Finding the pressure that gives Hf2CoNi2Si4 (Imm2) the volume per atom I want

To find the pressure at which Hf2CoNi2Si4 (Imm2) has a volume per atom of 14.9 Å³ (within 0.1 Å³), I ran a series of r2SCAN calculations with VASP. We can run the calculation at 0, 3, 6 and 12 GPa and at no other setting.

The search begins at 12 GPa, which gives 13.5 Å³. The value so far is too low, and since pressure lowers the volume per atom, the next setting to try is 3 GPa, which gives 14.9 Å³. That meets the target: at 3 GPa the value is 14.9 Å³, after two runs in total.